Here we search 11 point defects in crystals that contain yttrium for one with a maximum gap near the Fermi level of 3.0 eV, with a tolerance of 0.2 eV. Each step is a PBEsol calculation in the unnamed code for a single candidate.

Earlier calculations give the distance to the site's neighbours for every candidate, as shown in the following table.

```
candidate  crystal structure                      defect  mean distance to neighbours (Å)
YAlAsP                  Pmm2  Te-doped, cell of 32 atoms                             2.87
LaYCuAuO4              P-6m2  Ag-doped, cell of 48 atoms                             1.99
YAl3B4O12                R32  Ga-doped, cell of 40 atoms                             1.77
Y2ScGaN4                 R3m  Sn-doped, cell of 32 atoms                             2.25
LaYAl2O6                 R32  Ge-doped, cell of 40 atoms                             1.89
YAlO3                    R32                     2.38% N                             2.09
YPtSb           half-Heusler  Co-doped, cell of 48 atoms                             2.74
YGaO3                 P6_3cm   S-doped, cell of 30 atoms                             2.20
Y2CdS4                spinel  In-doped, cell of 28 atoms                             2.55
BaY2O4                spinel  Rb-doped, cell of 56 atoms                             2.58
YAl3In2N6               P3m1   C-doped, cell of 48 atoms                             2.23
```

When we look at earlier results for point defects in crystals that contain yttrium, a larger distance to the site's neighbours tends to go with a smaller maximum gap near the Fermi level. That gives us a sensible way to choose.

First up is Ga-doped YAl3B4O12, for which we obtain 4.8 eV. To bring the value down toward the target, we try S-doped YGaO3, with a larger distance to the site's neighbours of 2.20 Å. The result is 2.5 eV. From a linear estimate through the last two points, the target lay near a distance to the site's neighbours of 2.11 Å. The nearest candidate left was YAlO3 with 2.38% N, with 2.09 Å. Its result was 2.9 eV. This lies within the tolerance, so the search ends with this crystal.